# Crystals that contain cadmium selected by longitudinal speed of sound

Calculations with vdW-DF-cx in SIESTA, carried out for one candidate at a time, are used to find which of 12 crystals that contain cadmium has a longitudinal speed of sound of 4.0 km/s within 0.1 km/s.

For each candidate, the mean atomic mass is available in advance:

| candidate | mean atomic mass (u) |
|---|---|
| In2CdSe4 (I-4) | 94.0 |
| Cd4Te3Se (P-43m) | 113.9 |
| CdS (P6_3mc) | 72.2 |
| In2CdTe4 (I-4) | 121.8 |
| CdTe (rock salt) | 120.0 |
| CsCdSb (P4/nmm) | 122.4 |
| MgCdGe2P4 (I-4) | 50.7 |
| AlCdSbSe (R3m) | 85.0 |
| LiCdBi (half-Heusler) | 109.4 |
| In2CdSiAs4 (I-42m) | 83.7 |
| RbCdSb (P4/nmm) | 106.5 |
| CdHgSeS (P3m1) | 106.0 |

Earlier calculations on crystals that contain cadmium indicate that mean atomic mass and longitudinal speed of sound mostly move in opposite directions: a higher mean atomic mass usually accompanies a lower longitudinal speed of sound. The candidates are chosen accordingly.

Cd4Te3Se is taken first and gives 3.3 km/s. This is too low, so a crystal with a lower mean atomic mass is taken next: In2CdSe4, whose mean atomic mass is 94.0 u. It gives 3.2 km/s. With In2CdSe4, the result moves away from the target, which shows that the mean atomic mass is not all that counts. The search is continued. As the result falls short of the target, the next candidate has a lower mean atomic mass. This is CdS, at 72.2 u, which gives 4.2 km/s. By a linear estimate, the target corresponds to a mean atomic mass of about 76.6 u. In2CdSiAs4, whose mean atomic mass of 83.7 u is nearest among the remaining candidates, yields 4.2 km/s. This is too high, so a crystal with a higher mean atomic mass is taken next: AlCdSbSe, whose mean atomic mass is 85.0 u. It gives 4.1 km/s. This crystal thus meets the target of 4.0 km/s within the tolerance and ends the search after five runs.